We look for the biaxial strain in the (0001) plane at which Si7C3 (R3m) has a density of 2.90 g/cm³. A result within 0.01 g/cm³ of this counts as a match. All runs use PET-OMAD-S in UPET 0.3.1. Only the following settings are open to us for calculations: -1.5, -0.75, 0, +0.75 and +1.5 %. Any answer must come from one of these.

The search starts at 0 %, where the result is 2.88 g/cm³.

The value so far is too low. We know that stretching a crystal usually lowers its density, so the next setting should lie on the side this points to. We try -1.5 %, which gives 2.93 g/cm³.

A straight line through the last two runs reaches the target at about -0.60 %. The nearest setting available is -0.75 %, and it gives 2.91 g/cm³.

We have reached 2.90 g/cm³ within the tolerance, and the search ends here.